The biaxial strain in the (0001) plane at which BAs (wurtzite) reaches a set minimum direct gap

The task is to find the biaxial strain in the (0001) plane at which the minimum direct gap of BAs (wurtzite) reaches 2.24 eV, within 0.06 eV. Calculations with PBE in CP2K 2026.2 answer this. Calculations are available only at -2.4, -1.2, 0, +1.2 and +2.4 %.

At 0 %, the first run gives 2.12 eV. The result is too low. A single run cannot show the direction. The next run is at +1.2 %, and it gives 1.83 eV. The value moved away from the target. So the search turns to -2.4 %, on the other side. The value there is 2.60 eV. The last two runs define a straight line. It meets the target at about -0.7 %. The next run is at -1.2 %, the nearest available setting, and gives 2.42 eV. The search ends without a match. The results for the adjacent settings -1.2 % and 0 % bracket the target of 2.24 eV. Both miss the tolerance. The nearer result is 2.12 eV, from 0 %. A straight line between them crosses the target at about -0.5 %.